Search for the pressure at which Os (hcp) reaches a target lattice parameter a

For Os (hcp), the pressure is varied until the lattice parameter a is 2.7491 Å within 0.0010 Å. All runs use LAK in VASP 6.6.1. The settings open to calculation are 0, 2.5, 5 and 7.5 GPa, and no others.

At 0 GPa the result is 2.7575 Å. So far the result is too high, and because pressure usually shortens the lattice parameters, the search moves to 5 GPa: 2.7456 Å.

A straight line through the last two runs reaches the target at about 3.5 GPa. The nearest available setting, 2.5 GPa, gives 2.7515 Å. Between the neighbouring settings 2.5 GPa and 5 GPa the result passes 2.7491 Å without either coming within the tolerance. The nearest result is 2.7515 Å, for 2.5 GPa. A straight line between the two gives the target at about 3.5 GPa.